At which thickness of a hydrogen-capped film with (10-10) faces does the band gap of C (P6_3/mmc) reach 3.102 eV, within 0.030 eV? Calculations with HSEsol in VASP 6.6.1 are used to answer this. The crystal structures had been relaxed beforehand with PBEsol. Calculations are available at 4.3, 6.5, 8.7 and 10.8 Å and at no other settings.

Starting at 8.7 Å gives a value of 2.884 eV. The value falls short of the target, but one run alone does not reveal which way the setting should change. A second run at 10.8 Å gives 2.759 eV. Having gone in the wrong direction, the search continues on the opposite side at 6.5 Å, where the result is 3.111 eV. The target of 3.102 eV is thereby met within the tolerance, after three runs in all.